Among 12 crystals of space group Pmma, we look for one whose band gap lies within 0.20 eV of 2.08 eV. The calculations use CP2K at the PBE level, one candidate at a time. These calculations start from structures that had already been relaxed with r2SCAN.

For all candidates, the mean atomic mass is available in advance:

| candidate | mean atomic mass (u) |
|---|---|
| MgZn | 45 |
| ZrNbN2 | 53 |
| ZrSiO4 | 31 |
| LaHfNO2 | 73 |
| TiSiO4 | 23 |
| NbRh | 98 |
| ZrHfN2 | 74 |
| ZrTiO4 | 34 |
| LaTiNO2 | 47 |
| LaZrNO2 | 55 |
| Pt2SiGe | 123 |
| HfSiO4 | 45 |

The choice of candidate is guided by earlier results for crystals of space group Pmma: in these, the mean atomic mass and band gap mostly move in opposite directions, so a higher mean atomic mass points to a smaller band gap.

First, NbRh is calculated, giving 0.00 eV. Since the value is too low, LaZrNO2 is tried next because of its lower mean atomic mass of 55 u. Its result is 1.24 eV. From the last two results, a linear estimate places the target at about 26 u in mean atomic mass. Among those left, TiSiO4 is nearest, with 23 u, and returns 3.29 eV. The result lies above the target. We therefore move to a higher mean atomic mass and try MgZn (45 u), which gives 0.00 eV. Drawing a straight line through the two most recent results points to a mean atomic mass near 31 u. We therefore try ZrSiO4 (31 u) and obtain 4.15 eV. A linear estimate from the last two results suggests a mean atomic mass of roughly 38 u. The nearest remaining candidate is ZrTiO4, at 34 u, which yields 2.03 eV. The result for ZrTiO4, 2.03 eV, lies close enough to 2.08 eV, and the search ends after six runs.